## Finding the strain along [100] under uniaxial stress that gives MgCuO2 (P2_1/m) the wanted volume per atom

Goal: find the strain along [100] under uniaxial stress at which the volume per atom of MgCuO2 (P2_1/m) reaches 9.826 Å³, within 0.020 Å³. Calculations with PBEsol in VASP answer this. We can run at -2, -1, 0, +1 and +2 %, nothing in between.

Run one is at 0 % and gives 9.892 Å³. Current result too high, and stretching a crystal usually gives it more volume, so the search moves to -2 %. Result: 9.743 Å³. By a straight line through the last two points, the target lies at about -0.9 %. The run at -1 %, the closest setting available, gives 9.816 Å³. Close enough to 9.826 Å³, and the search stops here.

Table of these runs, chronological:

| strain (%) | volume per atom (Å³) |
|---|---|
| 0 | 9.892 |
| -2 | 9.743 |
| -1 | 9.816 |